### Finding the thickness of a film with (100) faces that gives Sc4AlN5 (C2/m) a chosen work function

At what thickness of a film with (100) faces does the work function of Sc4AlN5 (C2/m) reach 3.25 eV, to within 0.01 eV? We answer this with calculations using PBEsol in Quantum ESPRESSO. The choice is restricted to 4.5, 9, 13.5 and 18 Å, since these are the only settings at which a run can be made.

We begin at 9 Å and obtain 3.40 eV. Too high, then. One point says nothing about direction, so we add a run at 13.5 Å and obtain 3.25 eV. This is within the tolerance, and the search ends here after two runs.